# Choosing the biaxial strain in the (10-10) plane that gives CdTe (wurtzite) a target minimum direct gap

The task in this exercise is to find the biaxial strain in the (10-10) plane that brings the minimum direct gap of CdTe (wurtzite) to 0.504 eV, to within 0.010 eV, using PBEsol as implemented in FLEUR. Calculations are available only at the following settings: 0, +1, +2 and +3 %.

To start, we try +3 %, which gives 0.411 eV.

Our first choice was an extreme setting, and it produced a value that is too low. Only one side of the range is left to search. Running +1 % gives 0.590 eV.

Drawing a straight line through the last two points gives an estimate of about +2.0 %. We run the nearest setting, +2 %, and get 0.500 eV.

That value lies close enough to the target of 0.504 eV, and the search stops after three runs.